Our goal is a band gap of 5.863 eV, within 0.100 eV, among 10 crystals that contain rubidium. We compute the band gap of one candidate after another with PBE in FLEUR. Before these calculations, we relax the crystal structures with PBEsol. We already know the mean atomic mass of every candidate, as the table shows.

| candidate | mean atomic mass (u) |
|---|---|
| RbLuS2 (R-3m) | 81.1 |
| RbCdF3 (cubic perovskite) | 51.0 |
| RbKF2 (P4/mmm) | 40.6 |
| Rb2S (Pnma) | 67.7 |
| RbKMg2F6 (P4/mmm) | 28.7 |
| RbPb2AsBr2 (P-6m2) | 122.4 |
| RbBr (P6_3/mmc) | 82.7 |
| RbCl (P6_3/mmc) | 60.5 |
| CsRbCl2 (P-3m1) | 72.3 |
| Rb4HCl3 (Imma) | 56.2 |

Earlier results on crystals that contain rubidium point to a trend: where the mean atomic mass is higher, the band gap is mostly smaller. This trend guides the choice. We begin the search with RbPb2AsBr2 and obtain 0.153 eV. The result falls short, so we pick RbCdF3, whose mean atomic mass is lower at 51.0 u. We obtain 3.226 eV. Since the value lies below the target, we move to a lower mean atomic mass and take RbKMg2F6, at 28.7 u. It yields 7.342 eV. Linear estimate: a mean atomic mass of about 36.7 u. Among the remaining crystals, RbKF2 (40.6 u) comes nearest, and its result is 5.819 eV. That value matches the target, 5.863 eV, and the search ends after four runs.